Biaxial strain in the (111) plane needed to reach a target mean nearest-neighbour distance for CaS (rock salt)

Using Quantum ESPRESSO 7.5 with PBE, we look for the biaxial strain in the (111) plane at which the mean nearest-neighbour distance of CaS (rock salt) comes to 2.841 Å, to within 0.002 Å. At settings other than -1.2, 0, +1.2 and +2.4 %, no runs can be done.

At 0 %, the first run gives 2.855 Å.

The value so far is too high. Since stretching a crystal usually moves its atoms apart, the next run moves to -1.2 %, which gives 2.840 Å.

This falls within the tolerance, so the search for 2.841 Å ends with two runs.

By interpolation, the setting for exactly 2.841 Å is roughly -1.12 %.